Candidate by candidate, revPBE+D3(BJ) calculations in GPAW 26.7.0 test 9 crystals that contain magnesium for a minimum direct gap within 0.2 eV of 1.6 eV. The atomic positions and cell shapes are relaxed beforehand with PBE. For each candidate, the table lists the mean atomic mass, which is known beforehand.

| candidate | mean atomic mass (u) |
|---|---|
| MgSnAs2 (I-42d) | 73 |
| Mg2ZnCdO4 (Pm) | 36 |
| SrLi2MgP2O8 (P-3) | 23 |
| BaLi2MgP2O8 (P-3) | 26 |
| MgGeN2 (R-3m) | 31 |
| CsMgBr3 (P6_3/mmc) | 79 |
| MgZnGeO4 (I2_12_12_1) | 32 |
| Li2MgPbP2O8 (P-3) | 31 |
| CaLi2MgP2O8 (P-3) | 19 |

The search draws on a trend in earlier results for crystals that contain magnesium. Those with a higher mean atomic mass mostly show a smaller minimum direct gap.

The search starts with MgGeN2. Its minimum direct gap is 2.8 eV. That is too high, so we pick a crystal with a higher mean atomic mass: MgZnGeO4, with 32 u. It gives 2.7 eV. Since the value lies above the target, we choose Mg2ZnCdO4 for its higher mean atomic mass, 36 u. Its result is 1.3 eV. For a crystal that meets the target of 1.6 eV, the results and the search rule call for a mean atomic mass from 32 u to 36 u. That is where the search stops, because no untried candidate falls in the range. The closest value so far, 1.3 eV, belongs to Mg2ZnCdO4.